At which pressure does the density of Ta2O5 (Cmmm) reach 7.611 g/cm³, within 0.010 g/cm³? This is answered here by calculations with PET-MAD-S 1.6 in UPET 0.3.1. For reference, the available settings are 0, 2.5, 5 and 7.5 GPa, and no others.

At 5 GPa, the first calculation yields 7.779 g/cm³. The current value is too high. From physics, pressure raises the density, so the search steps to 0 GPa. This gives 7.605 g/cm³. That is close enough to the target of 7.611 g/cm³, and the search stops here. Between the runs made, 7.611 g/cm³ is reached at about 0.17 GPa, according to an interpolation.